This entry documents a search among 12 crystals of space group P4mm for a density of 4.741 g/cm³ (tolerance 0.400 g/cm³), evaluating candidates individually with EAM in LAMMPS 22 Jul 2025. The candidates and their known mean atomic mass are as follows.

```
candidate     mean atomic mass (u)
Au5Pt3                         196
Ni2PdPt                        105
Ti2TaAl11Ni2                    43
Mg3Ag13                         92
Fe2Co3Pt3                      109
Al2CuAg                         56
TiTaMo2                        105
Fe2Co3Cu3                       60
Ni3Au5                         145
Fe2Co3Pd3                       76
Fe2Ni3Pt3                      109
CoNiPdPt                       105
```

The choice of candidate is guided by earlier results for crystals of space group P4mm: where the mean atomic mass is higher, the density is mostly higher as well.

Calculated first, Mg3Ag13 has a density of 8.550 g/cm³. To bring the result down, a crystal with a lower mean atomic mass is chosen, namely Fe2Co3Cu3 at 60 u, and it yields 8.563 g/cm³. Against the guiding tendency, the value for Fe2Co3Cu3 is further from the target. The search continues, taking this into account, since the mean atomic mass is not decisive on its own. As the result exceeds the target, the next candidate should have a lower mean atomic mass. Ti2TaAl11Ni2, with 43 u, yields 4.472 g/cm³. As the result falls within the tolerance, this crystal is the one the search was for.